For SiC (R3m), the volume per atom should come to 10.524 Å³, within 0.020 Å³. Calculations with r2SCAN in VASP determine the strain along [0001] under uniaxial stress needed. Calculations are available only at the following settings: 0, +1.2, +2.4 and +3.6 %.

The search begins at 0 %, with a result of 10.324 Å³.

So far the result is too low. It is known that stretching a crystal usually gives it more volume. The search therefore continues with +2.4 % and obtains 10.537 Å³.

Here the result meets the tolerance, and the search ends.

Exactly 10.524 Å³ would follow at about +2.25 %, interpolated between the runs.